Search over share of Te replaced by S for a target mean nearest-neighbour distance in CdHg2SnTe4 (P4/mmm)

The share of Te replaced by S is sought at which CdHg2SnTe4 (P4/mmm) has a mean nearest-neighbour distance of 2.76 Å (tolerance 0.01 Å). Runs are done with PBEsol in VASP. The search is confined to 0, 12.5, 50, 75 and 100 %, since runs are possible at these settings only.

Run 1 at 50 %: 2.86 Å. Since the value is too high and one run does not show the trend, the next run is at 12.5 %. Result: 2.93 Å.

Since the last step increased the deviation, the search switches to 75 %, which yields 2.76 Å. This is within tolerance of the target, and the search ends.